The question was which of 9 crystals that contain rubidium has a shear modulus of 11 GPa, within 1 GPa. We calculated the shear modulus for one candidate at a time with PBE in GPAW.

From earlier calculations we had the following values of volume per atom for the candidates.

```
candidate,structure,volume per atom (Å³)
RbNiF3,cubic perovskite,14.04
RbH,rock salt,27.60
CsRbAu2,Heusler,39.67
CsRbCaZnBr6,F-43m,34.00
RbVF3,cubic perovskite,15.12
RbPbI3,cubic perovskite,52.06
RbF,zinc blende,31.07
RbHgBr3,cubic perovskite,36.06
CsRbI2,R-3m,56.35
```

Earlier results had shown that, for crystals that contain rubidium, the volume per atom and shear modulus mostly move in opposite directions, a larger volume per atom going with a lower shear modulus. This informed the choice.

We started with CsRbI2, which gave 4 GPa.

Too low. The next candidate, RbPbI3, had a smaller volume per atom of 52.06 Å³ and came out at 6 GPa.

From a linear estimate through the last two results, the target lay near a volume per atom of 41.34 Å³. Of the candidates left, CsRbAu2 came closest with 39.67 Å³. It gave 6 GPa.

The value was below the target. We moved to a smaller volume per atom and took CsRbCaZnBr6 (34.00 Å³), which gave 10 GPa.

So this was the crystal in question, found after four runs.